At what biaxial strain in the (0001) plane does SnO2 (P6_3mc) have a minimum direct gap of 0.725 eV, within 0.040 eV? PBE+D3 runs in CP2K are used to find out. At 0, +1.5, +3 and +4.5 % a run is possible, and at no other setting.

Run one: 0 %, giving 1.026 eV. Already at an end of the range, the first run gave a value that is too high. That leaves settings on one side only. Next is +3 %, which gives 0.402 eV.

A straight line through the last two runs reaches the target near +1.4 %. The nearest available setting is +1.5 %, which gives 0.710 eV. That is within the tolerance of the target, so the search ends.